## Target formation energy within crystals that contain nickel

Which of these 15 crystals that contain nickel has a formation energy of -2.73 eV/atom, give or take 0.10 eV/atom? We work through them one by one with PBE+U runs in VASP 6.6.1. Known mean atomic mass values for the candidates:

| candidate | structure | mean atomic mass (u) |
|---|---|---|
| Eu2NiSi12 | P4/nbm | 46.6 |
| CaMn4Ni3O12 | Im-3 | 31.4 |
| GdNi4Pb2 | I4/mcm | 115.2 |
| NiSb2F12 | I-42d | 35.3 |
| CaNiP2O7 | P-1 | 24.8 |
| Rb2Nb4Ni2O13 | C2/m | 41.3 |
| GdCo2Ni2B | Cmm2 | 67.2 |
| CaMn3NiO8 | R-3m | 30.1 |
| CsNi2P6O18 | C2/m | 26.8 |
| KNa2NiF5 | P4/mbm | 26.5 |
| Gd3Tb5Ni2Ag2 | F-43m | 133.3 |
| Eu2NiPt2C6 | Cmmm | 75.0 |
| GdNi4P2 | P4_2/mnm | 64.9 |
| Ni2AgF7 | C2/c | 35.8 |
| SmV4Ni3O12 | C2/m | 36.1 |

Among crystals that contain nickel, a higher mean atomic mass mostly goes with a higher formation energy in earlier results. We use that to guide the choice. Starting with CsNi2P6O18: -2.42 eV/atom. Too high, so we chose CaNiP2O7, with a lower mean atomic mass of 24.8 u. It gives -2.74 eV/atom. CaNiP2O7 does it, with -2.74 eV/atom. That is two runs in total.